**Ionisation energy across single layers: a search for a target value**

The target is an ionisation energy of 6.095 eV, with a tolerance of 0.070 eV. We compute candidates from 14 single layers one after the other, using HSE06 in VASP. We first relax all structures with PBEsol and then run the calculations on them. The table below lists the band gap of each candidate from earlier calculations.

| candidate | band gap (eV) |
|---|---|
| HfO2 | 6.552 |
| CaI2 | 4.985 |
| SiP | 2.532 |
| CdGeI4 | 2.814 |
| GeSnBi4S8 | 1.072 |
| PbP | 1.127 |
| Al4P3N | 2.148 |
| GeS | 1.837 |
| HfSn2Se6 | 1.098 |
| NiBr2 | 3.324 |
| P2O3 | 5.412 |
| Zr4TeSeS6 | 0.928 |
| CuTe2I | 1.825 |
| GeI2 | 2.801 |

The choice follows a trend seen in earlier results for single layers. Those with a larger band gap mostly also have a higher ionisation energy. Candidate one is HfSn2Se6, which yields 6.627 eV. Since the result is too high, we go to a smaller band gap: Zr4TeSeS6, at 0.928 eV, gives 5.928 eV. Since the result is too low, we go to a larger band gap: GeSnBi4S8, at 1.072 eV, gives 6.132 eV. That is within the tolerance, so the search has found its crystal.